Finding the right biaxial strain in the (001) plane for the density of KSrHfBiO6 (F-43m)

In this part we want to find the biaxial strain in the (001) plane at which the density of KSrHfBiO6 (F-43m) reaches 6.920 g/cm³, within 0.010 g/cm³. To answer this we ran calculations with PBEsol in GPAW. Our choice was restricted to the settings we could actually run, which were 0, +0.75, +1.5 and +2.25 %.

At 0 %, the result is 7.179 g/cm³. Our current value is too high. From physics we expect that stretching a crystal usually lowers its density. Following that, we chose +0.75 %, and it gave 7.093 g/cm³. Following a straight line through the two latest points, the target should be at roughly +2.26 %. At +2.25 %, the closest setting available, we get 6.924 g/cm³. This meets the target: at +2.25 %, the value is 6.924 g/cm³, which is close enough to 6.920 g/cm³. We needed three runs in total.